Finding a target bulk modulus among crystals of space group P2_1/c that contain nitrogen

The goal is a bulk modulus of 33.34 GPa, with a tolerance of 4.00 GPa. We go through 8 crystals of space group P2_1/c that contain nitrogen one at a time and calculate the bulk modulus with PET-MAD-S 1.6 in UPET 0.3.1.

Earlier calculations give the mean nearest-neighbour distance of each candidate, as listed below.

| candidate | mean nearest-neighbour distance (Å) |
|---|---|
| BeInN | 1.8834 |
| LiScBr2N2 | 2.0177 |
| BeCuN | 1.7298 |
| LiScN2Cl2 | 1.9359 |
| ZnSiN2 | 1.7973 |
| LiScN2F2 | 1.7947 |
| LiScI2N2 | 2.1601 |
| BeAgN | 1.8389 |

The search draws on earlier results for crystals of space group P2_1/c that contain nitrogen, which show that a larger mean nearest-neighbour distance mostly comes with a lower bulk modulus.

For the first candidate, LiScBr2N2, the calculation yields a bulk modulus of 37.75 GPa.

This is too high, so the next candidate has a larger mean nearest-neighbour distance: LiScI2N2, at 2.1601 Å. It gives 34.13 GPa.

With this result, the crystal matches the target, and the search finishes.